Exercise: screening crystals of space group I-4m2 for a chosen Debye temperature

Using PBEsol in Quantum ESPRESSO 7.5, I calculate the Debye temperature of 10 crystals of space group I-4m2 one by one until one comes to 342.32 K, within 10.00 K. From earlier calculations I already know the volume per atom of every candidate:

| candidate | volume per atom (Å³) |
|---|---|
| Cd2HgTe2Se | 32.40 |
| ZnHg2Te3 | 32.38 |
| AlIn2As3 | 26.28 |
| MgZn2O3 | 11.81 |
| Zn3SeS2 | 20.19 |
| AlIn2P3 | 23.55 |
| GaIn2P3 | 23.48 |
| Al3As2P | 22.04 |
| AlIn2N3 | 13.58 |
| MgHg2Te3 | 34.29 |

Among crystals of space group I-4m2, earlier results show that a larger volume per atom mostly comes with a lower Debye temperature. So I use the volume per atom to decide which candidate to try. I start with MgHg2Te3. The calculation gives 143.15 K. The result is below the target. I therefore choose Al3As2P, with a smaller volume per atom of 22.04 Å³, and get 420.87 K. I draw a straight line through the last two points and read off a volume per atom of about 25.50 Å³. Among those left, AlIn2As3 (26.28 Å³) is nearest, and I get 272.69 K. The last two results, joined by a straight line, point to a volume per atom of about 24.29 Å³. I pick AlIn2P3, the nearest remaining candidate with 23.55 Å³, which gives 342.93 K. So this crystal is the one I wanted, and I stop here.